Among 15 crystals that contain lead, one with a band gap of 3.704 eV, within 0.100 eV, was sought. The band gap was calculated for one candidate at a time with GPAW 26.7.0 at the LDA level. The geometries used were obtained from a preceding relaxation with PBEsol. For all candidates, the mean atomic mass was known beforehand. The values are given below.

| candidate | structure | mean atomic mass (u) |
|---|---|---|
| TiSnPb2O6 | I4mm | 67.70 |
| ZrTi2Pb3O9 | Cm | 63.50 |
| ZnPbTe2 | R-3m | 131.94 |
| ZrAl2PbO6 | Imm2 | 44.84 |
| Ba2TiPbO6 | P4/mmm | 62.57 |
| SiPbAs2 | P3m1 | 96.28 |
| TaGaPb2N4 | P4mm | 90.14 |
| AuPb2 | I4/mcm | 203.79 |
| TaNbAl2Pb4O12 | I4/mmm | 67.43 |
| Mn4HgPb | P-6m2 | 104.59 |
| PbCl2 | Pnma | 92.70 |
| AlGaPbO4 | Cc | 52.56 |
| SiPb5C2 | P3m1 | 136.01 |
| Hf2Pb4Sb2O13 | Imm2 | 77.97 |
| Si2Ge4SnPb | Fmm2 | 84.07 |

In earlier results for crystals that contain lead, candidates with a higher mean atomic mass mostly showed a smaller band gap. The search is directed accordingly.

For AuPb2, calculated first, the result was 0.000 eV.

The value falls short of the target. Accordingly, PbCl2, whose mean atomic mass is lower at 92.70 u, was calculated next and yielded 3.646 eV.

This crystal is therefore the one that was sought, and the search is ended.